### Picking a crystal by density from among crystals that contain tungsten

Our goal is to find, among 10 crystals that contain tungsten, a crystal with a density of 9.171 g/cm³, to within 0.300 g/cm³. The density is calculated with r2SCAN in GPAW, one candidate at a time.

Here is the mean atomic mass of each candidate, known before the search starts.

| candidate | mean atomic mass (u) |
|---|---|
| Pd5Pt3W4 (C2) | 154.39 |
| Ta3WC4 (Pmmm) | 96.84 |
| V2W2BC3 (Cm) | 64.55 |
| V2WC3 (P-62c) | 53.63 |
| AlW (P3m1) | 105.41 |
| Hf2TaNbWC5 (Cm) | 87.47 |
| AlCoCuW (P4mm) | 83.33 |
| Ta2W2CN (P2/m) | 125.93 |
| TiWN2 (P3m1) | 64.93 |
| Cu5W (R-3c) | 83.60 |

Earlier results for crystals that contain tungsten show that those with a higher mean atomic mass mostly have a higher density, and we use this to guide the choice.

We start with Pd5Pt3W4, and its density comes out as 17.036 g/cm³. The result exceeds the target, so a lower mean atomic mass is needed. TiWN2 has 64.93 u and gives 9.134 g/cm³. That matches the target of 9.171 g/cm³, and we can stop after two runs.